Which of 10 crystals of space group P-3m1 comes to a volume per atom of 15.673 Å³, give or take 0.600 Å³? To find out, HSE06 calculations in the unnamed plane-wave code are run for one candidate at a time.

What is known beforehand is the mean atomic mass of each candidate, as given below.

```
candidate   mean atomic mass (u)
Y2S3                        54.8
NiAuSn2                    123.3
Y2Se3                       82.9
SrCaO2                      39.9
Al3Pt2                      94.2
TiNbAlC                     44.9
Y3Mg2Sn                     72.3
Y2O3                        45.2
Ba2SrFe3O9                  44.9
ZrTiC2                      40.8
```

The choice is guided by earlier results for crystals of space group P-3m1, in which the mean atomic mass and the volume per atom mostly rise together.

The search opens with Y2Se3, for which the result is 26.800 Å³. Since the result lies above the target, the next candidate should have a lower mean atomic mass. The crystal SrCaO2, with 39.9 u, gives 15.292 Å³. With this the result falls inside the tolerance, which identifies the crystal that was looked for.